This workflow looks for the strain along [1-100] under uniaxial stress that brings the minimum direct gap of Sc2Ge2Te5 (P-3m1) to 0.613 eV, allowing a deviation of 0.009 eV, and answers the question with LDA (VWN) calculations in FLEUR. A prior relaxation with rev-vdW-DF2 provided the crystal structures on which these calculations are based. Calculations are limited to a fixed set of settings, namely 0, +1, +2 and +3 %.

The search begins at 0 %, where the calculation gives 0.800 eV. With the starting setting at the edge of what is available and its result above the target, the search can only proceed in one direction. It moves to +2 %, where the calculation returns 0.689 eV.

From the last two points, a linear estimate places the target at roughly +3.4 %. The run at +3 %, the closest setting on offer, returns 0.617 eV. The value is close enough to the target, and the workflow ends the search at this point.

Each run mentioned above appears in the table below, listed in the order of execution.

| strain (%) | minimum direct gap (eV) |
|---|---|
| 0 | 0.800 |
| 2 | 0.689 |
| 3 | 0.617 |